The target is a band gap of 1.482 eV for Al4SbAs3 (Cm), with a tolerance of 0.010 eV. We vary the biaxial strain in the (010) plane and compute each setting with HSE06@PBE in GPAW. The structures come from a prior relaxation with PBE. The setup permits runs at -0.5, 0, +0.5 and +1 %. No intermediate or further settings enter the calculation.

We begin with a run at 0 %. It gives 1.639 eV. The result exceeds the target. We test +1 % to learn which way the value moves and get 1.486 eV. The value falls within the tolerance. We stop the search.